The question is simple to state: what biaxial strain in the (100) plane gives GaNi5P (P4/mmm) a strain normal to the plane of 0.8 %, to within 0.2 %? Calculations with PBEsol in the unnamed plane-wave code provide the answer. I can only run the calculation at the following settings: -1.6, -0.8, +0.8 and +1.6 %.

The first run, at +1.6 %, gives -1.6 %. My result is too low at this point. Since a crystal that is stretched in a plane usually gets thinner across it, the next setting should be +0.8 %. It gives -0.8 %. A linear estimate based on the last two runs gives about -0.80 %. Since -0.8 % is the nearest setting available, I run it and find 0.8 %. I have reached the target of 0.8 %: -0.8 % gives 0.8 %, and the search needed three runs.

I collect every run described above in the following table, in the order in which they were made.

```
strain (%)  normal strain (%)
1.6                      -1.6
0.8                      -0.8
-0.8                      0.8
```